The question was at which share of Si replaced by Al the lattice parameter a of HfTi7Si8 (Pm) would be 8.1835 Å, with a tolerance of 0.0030 Å. It was answered by runs with PBEsol in the unnamed plane-wave code. The available settings were limited to 0, 3.12, 6.25 and 12.5 %, and no runs were made at other values.

Starting at 6.25 %, the calculation returned 8.2088 Å. The result was too high, and by itself it could not show the direction to take. A run at 0 % followed and gave 8.1855 Å. This was within the tolerance, and the search ended.